We look for the strain along [100] under uniaxial stress at which Ta2NbVO10 (Pm) has a minimum direct gap of 1.575 eV (to within 0.005 eV), using PBE in VASP. Runs can be performed at 0, +1, +2 and +3 %, but not at any intermediate setting.

At 0 %, the first result is 1.515 eV. The first run used an end setting of the range and gave a value that is too low, so only settings on one side remain. We therefore continue with +1 %, which gives 1.545 eV. Fitting a straight line to the last two runs gives about +2.0 %. Running at +2 %, the nearest setting, yields 1.575 eV. That result meets the target of 1.575 eV within the tolerance, and we stop after three runs.